# Among crystals of space group P4mm, one crystal with the wanted volume per atom

Which of 14 crystals of space group P4mm has a volume per atom of 25.587 Å³, within 1.000 Å³? The volume per atom is calculated with PBE in the unnamed plane-wave code, one candidate at a time.

Each candidate's mean atomic mass is known beforehand and given in the table.

```
candidate  mean atomic mass (u)
B3C2Br                     22.7
GaBiSe4                    99.1
CuAuS3                     71.3
Be3TeO2                    31.1
La3RuN4                    71.7
ZnSn2N2                    66.2
Cs3KSb                    111.9
YGa3Te                     85.1
LiBC3                      10.8
ZrSi3N3                    31.1
Rb3Sc2N3                   48.5
Li3YPdIr3                  99.1
K2Be2Pt                    58.3
Ti4H                       38.5
```

Previous calculations on crystals of space group P4mm show a tendency for the volume per atom to be larger when the mean atomic mass is higher, and this informs the selection.

The first candidate is K2Be2Pt, whose volume per atom comes out as 32.653 Å³. Since the result is too high, Ti4H is chosen next for its lower mean atomic mass of 38.5 u. The result is 19.471 Å³. By a linear estimate from the last two results, the target corresponds to a mean atomic mass of about 47.7 u. The nearest remaining candidate is Rb3Sc2N3, at 48.5 u. It gives 25.605 Å³. The crystal therefore meets the requirement, and the search stops after three runs.